Which of 11 crystals of space group R32 has a formation energy of -1.60 eV/atom, to within 0.10 eV/atom? The formation energy is calculated for one candidate at a time, with PBEsol in the unnamed code. For each candidate the mean nearest-neighbour distance is known from earlier work, and the values are shown below.

| candidate | mean nearest-neighbour distance (Å) |
|---|---|
| YScO3 | 2.14 |
| MgSc2NbO6 | 1.94 |
| BaZrAl2O6 | 1.99 |
| LaScAl2O6 | 1.96 |
| CuSnO3 | 2.03 |
| BaTiAl2O6 | 1.92 |
| MgSnO3 | 2.05 |
| Zr3W3Sb2 | 2.72 |
| YAuO3 | 2.18 |
| BaHfAl2O6 | 1.99 |
| Ge5Sn | 2.93 |

For crystals of space group R32, previous calculations suggest that the mean nearest-neighbour distance and the formation energy tend to rise together. We choose the next candidate on that basis. Our first candidate, MgSc2NbO6, gives -2.88 eV/atom. Since the value is too low, we try YAuO3, whose mean nearest-neighbour distance is larger at 2.18 Å. The result is -1.55 eV/atom. As this falls within the tolerance, the search ends with this crystal, after two runs in total.